Among 9 crystals of four elements, the one with an effective electron mass of 0.24 mₑ, within 0.02 mₑ, is sought. Candidates are calculated one after another with revTPSS, using VASP 6.6.1. For each candidate, the band gap has been determined in earlier calculations:

```
candidate	structure	band gap (eV)
ZrSnPb2O6	R3m	2.934
Sc4AlGaN6	Cmmm	0.359
LaLuAl2O6	Imm2	4.357
Rb2TaNbO6	Fm-3m	1.750
Li2TaSbO6	R-3	3.172
Al2GaBN4	I-42m	2.998
LaScAl2O6	P-3m1	3.525
Nb4Co4Si3Ge	P-43m	0.925
CsRbPtI6	F-43m	0.678
```

For crystals of four elements, a larger band gap has in earlier results usually been accompanied by a larger effective electron mass. The next candidate was selected accordingly.

1. For the first candidate, ZrSnPb2O6, the effective electron mass comes out as 0.33 mₑ.
2. The result lies above the target, so Rb2TaNbO6, whose band gap is smaller at 1.750 eV, is calculated next. It yields 0.39 mₑ.
3. For Rb2TaNbO6, the value departs from the target against the expected trend. This shows that other factors besides the band gap play a part. The search continues. Since the result is too high, CsRbPtI6 is chosen next for its smaller band gap of 0.678 eV. Its calculated value is 0.40 mₑ.
4. The calculation for CsRbPtI6 moved the result away from the target, in contradiction to the rule of thumb. The band gap alone does not decide the outcome, and further candidates are calculated. Since the result is too high, Sc4AlGaN6 is chosen next for its smaller band gap of 0.359 eV. Its calculated value is 0.23 mₑ.

This crystal is therefore the one sought.